Target: transverse speed of sound of MgAl2O4 (spinel) equal to 5.44 km/s ± 0.07 km/s, varying the share of Al replaced by Ga. Method: HSE06, run in VASP 6.6.1. Only the settings 0, 25, 75 and 100 % can be computed.

The search begins at 100 %, where the value obtained is 4.07 km/s. An extreme setting was used first and gave a value below the target. The search is thus confined to the settings on the opposite side, of which 25 % is taken next. It yields 5.03 km/s.

Since the value approached the target without reaching it, the setting is moved further, to 0 %, giving 5.47 km/s. The tolerance is met, and no further runs are needed. The search took three runs.